A search of crystals that contain germanium for a given band gap

Among 13 crystals that contain germanium, one with a band gap of 3.71 eV, within 0.10 eV, is sought. Calculations use HSE06@PBE in GPAW 26.7.0, one candidate per run. Geometries come from an earlier relaxation with LDA. Candidates and their mean atomic mass, known beforehand:

```
candidate           mean atomic mass (u)
Ga2Cd3GeO8 (Cm)                       48
Si3Ge3N8 (Imm2)                       30
Hf3Ge3N8 (C2)                         62
Zr3GeO8 (Pmm2)                        40
Li4SiGe3O10 (P1)                      24
Si2GeO6 (C2)                          25
SiGeO4 (I4_1md)                       27
ZnGeN2 (Pna2_1)                       42
Ge2SiN4 (Pm)                          33
ZrGe2SnO6 (P4/mmm)                    45
Cs2GeCl6 (Fm-3m)                      61
Ge4SN4O (Cm)                          39
Si2GeN4 (R3m)                         26
```

Earlier results for crystals that contain germanium mostly pair a higher mean atomic mass with a smaller band gap. The next candidate is chosen on that basis.

The first candidate is SiGeO4, with a band gap of 5.31 eV. To bring the value down, ZnGeN2 (mean atomic mass 42 u, so higher) is tried: 3.40 eV. A straight-line estimate gives a mean atomic mass of about 40 u. Of the remaining candidates, Zr3GeO8 at 40 u is nearest. Result: 3.76 eV. The result lies within the tolerance, so the search stops at this crystal.